Which of 13 crystals that contain cadmium has an elastic constant C12 of 35.92 GPa, within 3.00 GPa? The elastic constant C12 is calculated with SevenNet-0 in SevenNet 0.13.0, one candidate at a time.

Earlier calculations give the formation energy of each candidate:

| candidate | formation energy (eV/atom) |
|---|---|
| In2Cd (antifluorite) | 0.003 |
| Cd2AsI (P3m1) | -0.326 |
| Zn4CdO5 (I-4m2) | -1.366 |
| CdPbTeSe (R3m) | -0.456 |
| CdPbSe2 (P4/mmm) | -0.492 |
| MgZnCd2O4 (P4/mmm) | -1.433 |
| RbCdBr3 (cubic perovskite) | -1.322 |
| Al4Cd (R-3m) | 0.051 |
| ZnCd2HgTe4 (P3m1) | -0.402 |
| Sc2Cd3O6 (R3m) | -2.111 |
| ZnCdSn2O4 (P4/mmm) | -0.884 |
| CdCu2SiO4 (P-3m1) | -0.881 |
| Mg2Zn3Cd2O7 (R3m) | -1.644 |

Guiding the choice is a trend from earlier results for crystals that contain cadmium: those with a higher formation energy mostly have a lower elastic constant C12. With CdPbSe2 as the starting point, the result is 46.57 GPa. That is too high, so a crystal with a higher formation energy is next: Cd2AsI, whose formation energy is -0.326 eV/atom. It gives 26.82 GPa. From the last two results, a straight line points to a formation energy near -0.402 eV/atom. Running ZnCd2HgTe4, at -0.402 eV/atom, gives 30.33 GPa. Since the result falls short of the target, CdPbTeSe follows, with a lower formation energy of -0.456 eV/atom, and yields 35.71 GPa. That matches the target of 35.92 GPa, so this is the crystal the search was looking for. Total: four runs.